Among 12 crystals that contain zinc, we look for a band gap of 1.4 eV. Anything within 0.1 eV will do. The band gap comes from HSE12s calculations in VASP, done for one candidate after another. Before these calculations, each structure was relaxed with r2SCAN. The table below lists the mean atomic mass of each candidate. These values are already known.

```
candidate              mean atomic mass (u)
ZnCu2GeSe2S2 (Pmn2_1)                    61
ZnCu2GeTe4 (Aem2)                        97
ZnCu2GeTe4 (Ama2)                        97
ZnCu2GeTe4 (I-42m)                       97
ZnHgS2 (Pmc2_1)                          83
ZnBeSn2As4 (I-4)                         76
ZnS (wurtzite)                           49
ZnIn4P4S (R3m)                           68
Mg5ZnTe6 (P-31m)                         79
MgZn5Te6 (P-31m)                         93
Zr10ZnCdPb6 (P-31m)                     130
ZnCu2GeTe4 (I-4)                         97
```

Here a rule from crystals that contain zinc helps. As the mean atomic mass goes up, the band gap mostly goes down in these crystals. We choose accordingly.

1. We start with MgZn5Te6. The result is 0.0 eV.
2. Since the value is too low, a crystal with a lower mean atomic mass is chosen next. This is ZnIn4P4S, with 68 u, and it gives 1.4 eV.

That is our crystal. In total we made two runs.